The goal is the share of S replaced by Te at which MgCd2S3 (Imm2) has a mean nearest-neighbour distance of 2.64 Å, to within 0.02 Å. Runs use PET-MAD-S 1.6 in UPET. Only the settings 0, 33.3, 66.7, 83.3 and 100 % are available for runs.

A first run at 0 % yields 2.48 Å. Since the first run already sat at the end of the range and fell short of the target, only settings on one side are left. Next is 66.7 %: 2.63 Å. That is close enough to the target of 2.64 Å, and no further runs are needed.